Selecting crystals of four elements by maximum zone-centre phonon frequency without LO shift

Target: a maximum zone-centre phonon frequency without LO shift of 468 cm⁻¹ (within 30 cm⁻¹) among 14 crystals of four elements. Candidates are calculated one at a time with SevenNet-0 using SevenNet. Known volume per atom of the candidates, from earlier calculations:

| candidate | structure | volume per atom (Å³) |
|---|---|---|
| Na2VFeO4 | C2/m | 11.03 |
| Li3Co2AgO6 | C2/m | 9.73 |
| Sr2ZrSnS6 | P-3m1 | 25.43 |
| SnPbTeO2 | I4mm | 20.07 |
| Y2SiGeO7 | Cm | 14.00 |
| Al3CoNi3Pt | Pm | 12.20 |
| Sr2CeWS6 | P4/mmm | 25.68 |
| Zr2Ti2VN5 | R-3m | 10.63 |
| MgIn2SnO6 | P-6m2 | 13.10 |
| TiCrCo2Sb2 | R3m | 17.05 |
| Al3AuAs2Se2 | P-4m2 | 24.30 |
| GaIn2BiSe6 | R3 | 26.93 |
| KYHf2O6 | P4/mmm | 13.74 |
| Al2Ga2SiO8 | C2/m | 10.22 |

Among crystals of four elements, a larger volume per atom has mostly gone with a lower maximum zone-centre phonon frequency without LO shift in earlier results. The choice of the next candidate relies on this, within crystals of four elements only. The first candidate is MgIn2SnO6, with a maximum zone-centre phonon frequency without LO shift of 692 cm⁻¹. The result exceeds the target. Next is SnPbTeO2, whose volume per atom is larger at 20.07 Å³, and it gives 456 cm⁻¹. This crystal is the one sought, and the search ends after two runs.